I wanted to find the biaxial strain in the (010) plane at which LaSc3O6 (Imm2) has a minimum direct gap of 4.19 eV (tolerance 0.01 eV), so I ran VASP with r2SCAN at several settings. The settings available to me are -1, -0.5, 0, +0.5 and +1 %, and nothing in between.

I started at 0 % and got 4.14 eV.

The result fell short of the target. I needed a second point to find the direction, so I tried −0.5 %. That gave 4.17 eV.

A straight line through the last two runs reaches the target at about −0.83 %. The nearest setting I could use was −1 %, and it gave 4.19 eV.

That falls within the tolerance, so I did not need further runs. It took three runs in all.